The question is which pressure brings the mean nearest-neighbour distance of Zn3Sb2 (Pn-3m) to 2.65 Å, within 0.01 Å. It is answered with WC in SIESTA. The data set covers 0, 1.5, 3 and 4.5 GPa and no other settings.

First run: at 0 GPa, 2.72 Å. Because pressure usually brings the atoms closer together, a value that is too high calls for a move to 1.5 GPa. The run with 1.5 GPa gives 2.70 Å.

Drawing a straight line through the last two results puts the target near 5.3 GPa. The closest setting we can use is 4.5 GPa. The result is 2.65 Å. The target is met at 4.5 GPa, with 2.65 Å, after three runs.